At what share of F replaced by H does NaF (rock salt) have a Debye temperature of 514.2 K, within 1.0 K? r2SCAN+D3(BJ) runs in GPAW are used to find out. At 0, 25, 50, 75 and 100 % a run is possible, and at no other setting.

The first run, at 0 %, gives 512.3 K. Run one took an extreme setting and fell short. Settings on one side are all that is left. Trying 50 % gives 521.3 K. Results at 0 % and 50 % bracket the target. The next run is at 25 %, in between, giving 514.8 K. Here the search ends, since the result is within the tolerance.